At which strain along [001] under uniaxial stress does the volume per atom of BaRh2As2 (I4/mmm) come to 20.58 Å³, within 0.01 Å³? Calculations with PBEsol, carried out in VASP, are used to answer this. The settings for which runs can be made are limited to -1, 0, +1 and +2 %. Values between or beyond these cannot be calculated.

The first run, at +2 %, gives 20.87 Å³.
The current value is too high. It is known that stretching a crystal usually gives it more volume, so the search continues with 0 %, which yields 20.67 Å³.
Drawing a straight line through the last two points puts the target near -0.9 %. The next run is therefore made at -1 %, the nearest available setting, and gives 20.58 Å³.
This result is acceptable within the tolerance, which ends the search.

All of the runs discussed above appear in the following table, in chronological order.

| strain (%) | volume per atom (Å³) |
|---|---|
| 2 | 20.87 |
| 0 | 20.67 |
| -1 | 20.58 |